The mean nearest-neighbour distance of crystals that contain indium and the search for a target value

The task here is to find, among 12 crystals that contain indium, a crystal whose mean nearest-neighbour distance is 2.43 Å within 0.03 Å. Each candidate is calculated in turn with r2SCAN in the unnamed plane-wave code. Before the search begins, the mean atomic mass is known for all candidates. The values are listed below.

```
candidate      structure  mean atomic mass (u)
ScAlGa4In2S12         P1                    48
LiInO2              R-3m                    38
AlGaIn2Se4         I-42m                    80
GaIn2BN4              Pm                    46
InCu7              Fm-3m                    70
InAgAu2Sb           P3m1                   148
Al3Ga2InAs5P          Cm                    62
InNiPdSb          Pmn2_1                   100
In3SbAsN            P3m1                    93
LaIn           CsCl type                   127
YSc4InN6              Pm                    39
ScInN2             P-6m2                    47
```

The search is guided by a trend seen in earlier results for crystals that contain indium, namely that those with a higher mean atomic mass mostly also have a larger mean nearest-neighbour distance.

The first candidate is InAgAu2Sb. Its mean nearest-neighbour distance is 2.81 Å. We are above the target, so a crystal with a lower mean atomic mass comes next. For LaIn, with 127 u, the value is 3.43 Å. For LaIn the value has moved the wrong way, although the mean atomic mass suggested otherwise. This is a reminder that the mean atomic mass is only a rough guide, and the search continues. We are above the target, so a crystal with a lower mean atomic mass comes next. For YSc4InN6, with 39 u, the value is 2.25 Å. A linear estimate based on the last two points places the target at a mean atomic mass of roughly 52 u. We therefore calculate ScAlGa4In2S12, whose mean atomic mass of 48 u is closest, and obtain 2.37 Å. To raise the value, the next candidate is Al3Ga2InAs5P, with a higher mean atomic mass, namely 62 u. Its result is 2.44 Å. Since the result falls within the tolerance, the search ends with this crystal.